## Selecting from crystals that contain vanadium by density of states near the Fermi level

Among 13 crystals that contain vanadium, we seek one whose density of states near the Fermi level is 0.33 states/eV per atom, to within 0.03 states/eV per atom. Runs in SIESTA with WC give the density of states near the Fermi level candidate by candidate. The geometries are those relaxed beforehand with PBEsol. For every candidate, the mean atomic mass is known in advance:

| candidate | mean atomic mass (u) |
|---|---|
| VGa2 (P6_222) | 63 |
| HfVSe4 (Cmmm) | 91 |
| VMoC (P3m1) | 53 |
| V2FeRu (P4/mmm) | 65 |
| V2WCN2 (Amm2) | 54 |
| TiVSi4 (F222) | 35 |
| Ba2VCrS6 (P-3m1) | 57 |
| Ba2VGeS6 (P-3m1) | 59 |
| TaVH (Cm) | 78 |
| Sr2ScVO6 (P4/mmm) | 37 |
| ZrTiVN3 (P3m1) | 39 |
| HfVO4 (Cmmm) | 49 |
| VMnSbAs (P3m1) | 76 |

Earlier results on crystals that contain vanadium guide the selection. Where the mean atomic mass is higher, the density of states near the Fermi level is mostly higher as well. The first calculation treats ZrTiVN3 and yields 0.49 states/eV per atom. The result exceeds the target. We move to a lower mean atomic mass and pick TiVSi4 (35 u), which gives 0.33 states/eV per atom. The value falls within the tolerance, which makes this the crystal the search looks for.